Search of crystals with the Heusler structure for a crystal of given elastic constant C44

Which of 14 crystals with the Heusler structure has an elastic constant C44 of 131.45 GPa, within 5.00 GPa? I calculate the elastic constant C44 one candidate at a time with PBEsol in the unnamed plane-wave code.

Earlier calculations give the mean nearest-neighbour distance of each candidate:

\begin{tabular}{lr}
\hline
candidate & mean nearest-neighbour distance (Å) \\
\hline
FeCo2Pb & 2.60 \\
VFeRu2 & 2.56 \\
MnFe2Si & 2.39 \\
MgNi2Sn & 2.64 \\
LuYCu2 & 2.93 \\
CrGaCo2 & 2.44 \\
Ac2ZnHg & 3.39 \\
ZrNbMo2 & 2.81 \\
Ni2AgGe & 2.55 \\
TaNb2W & 2.80 \\
AlNi2W & 2.53 \\
Al2FeRh & 2.52 \\
TiAlNi2 & 2.52 \\
Al2NiAg & 2.61 \\
\hline
\end{tabular}

Guide for the choice: in earlier results for crystals with the Heusler structure, crystals with a larger mean nearest-neighbour distance have mostly had a lower elastic constant C44.

First, AlNi2W: 115.50 GPa. Since the value falls short, I move to a smaller mean nearest-neighbour distance and choose CrGaCo2 (2.44 Å). The result is 152.94 GPa. Too high. I pick Al2FeRh, with a larger mean nearest-neighbour distance of 2.52 Å, and get 130.24 GPa. That puts it within the tolerance of the target, so this is the crystal sought, found after three runs.